At which strain along [001] under uniaxial stress does the band gap of HfGeO4 (Cmmm) reach 1.57 eV, within 0.01 eV? We answer this with PBE calculations in CP2K 2026.2. The choice of settings is limited to -2.4, -1.6, -0.8 and 0 %.

Starting at 0 % gives 1.46 eV. The first result, taken at an end of the range, was too low. This leaves only one direction open. Running with -0.8 % gives 1.50 eV. A straight line through the last two points hits the target at about -2.20 %. At -2.4 %, the closest available, we obtain 1.57 eV. The deviation from the target of 1.57 eV is within the tolerance, so no further runs are needed.